We sought the pressure at which the density of SrO (rock salt) reaches 5.4 g/cm³ within 0.1 g/cm³, using rigid-ion Morse calculations in LAMMPS 22 Jul 2025. Calculations are available only at the following settings: 0, 3, 6 and 12 GPa.

The first setting, 0 GPa, gives a value of 5.1 g/cm³.

It is known that pressure raises the density. As the value so far was too low, the search moved to 3 GPa, where the result was 5.2 g/cm³.

The direction was correct but the step too small, and a further run at 6 GPa yields 5.4 g/cm³.

This agrees with the target of 5.4 g/cm³ within the tolerance, and the search ends after three runs.